### Screening crystals of space group P6_3/mmc that contain carbon for a target quasiparticle mass enhancement

The search covers 10 crystals of space group P6_3/mmc that contain carbon. The target is a quasiparticle mass enhancement of 1.20 with a tolerance of 0.01, and each candidate is calculated singly with PBEsol+DMFT in w2dynamics. The geometries used here come from an earlier relaxation with r2SCAN. The calculations assume a paramagnet at 600 K. Earlier calculations give the maximum instantaneous d-shell moment of each candidate. The values are listed below.

| candidate | max. instantaneous moment of a d shell (μB) |
|---|---|
| Ti3GaC2 | 1.53 |
| Ti3GeC2 | 1.55 |
| GaMo2C | 1.75 |
| V2GeC | 1.79 |
| Ti2AlC | 1.55 |
| TiTa2AlC2 | 1.52 |
| MoC | 1.73 |
| V2GaC | 1.79 |
| V2SnC | 1.82 |
| Ti2GeC | 1.56 |

Earlier work on crystals of space group P6_3/mmc that contain carbon links the maximum instantaneous d-shell moment to the quasiparticle mass enhancement. Where the maximum instantaneous d-shell moment is larger, the quasiparticle mass enhancement is mostly larger as well. This guides the selection.

Ti2AlC is calculated first. The result is 1.10. The result is below the target. Moving to a larger maximum instantaneous d-shell moment leads to MoC, whose maximum instantaneous d-shell moment is 1.73 μB. The calculation gives 1.11. This result is too low. A crystal with a larger maximum instantaneous d-shell moment is taken next. This is V2SnC, with a maximum instantaneous d-shell moment of 1.82 μB, and it gives 1.26. Since the result is too high, a candidate with a smaller maximum instantaneous d-shell moment is chosen. GaMo2C has a maximum instantaneous d-shell moment of 1.75 μB and gives 1.10. Too low a value calls for a larger maximum instantaneous d-shell moment. The candidate V2GeC, with 1.79 μB, is calculated next and gives 1.20. This crystal meets the target of 1.20 within the tolerance. Five runs were needed in total.